The maximum atomic spin moment of crystals that contain niobium and the search for a target value

The task here is to find, among 13 crystals that contain niobium, a crystal whose maximum atomic spin moment is 0.713 μB within 0.100 μB. Each candidate is calculated in turn with r2SCAN in VASP. The geometries entering these calculations come from an earlier relaxation with PBE.

Earlier calculations provide the density of states near the Fermi level of every candidate. These values are collected in the following table.

| candidate | DOS within 0.2 eV of the Fermi level (states/eV per atom) |
|---|---|
| Ca2NbFeO6 (P4/mmm) | 0.1 |
| TaNbCoRu5 (Pmm2) | 1.0 |
| Ca2NbMnO6 (P4/mmm) | 0.1 |
| Ca2NbRuO6 (I4/m) | 0.3 |
| Sr2NbRuO6 (I4/m) | 0.3 |
| Sr2NbFeO6 (P4/mmm) | 0.1 |
| Nb3Cr2N5 (C2/m) | 0.4 |
| ZrHfNb2VN5 (Imm2) | 0.5 |
| Ti2NbPbO6 (R32) | 0.3 |
| NbCo6Mo (P-6m2) | 0.5 |
| Ba2NbFeO6 (Pmm2) | 0.1 |
| NbMnN (I-4m2) | 0.4 |
| NbVWO6 (Cm) | 0.4 |

Earlier results for crystals that contain niobium show that those with a higher density of states near the Fermi level mostly have a smaller maximum atomic spin moment. We use this to guide the choice among the candidates.

1. For Ca2NbFeO6, the first candidate, the calculation yields 4.009 μB.
2. We are above the target, so a crystal with a higher density of states near the Fermi level comes next. For NbCo6Mo, with 0.5 states/eV per atom, the value is 0.776 μB.

NbCo6Mo meets the target with 0.776 μB, after two runs.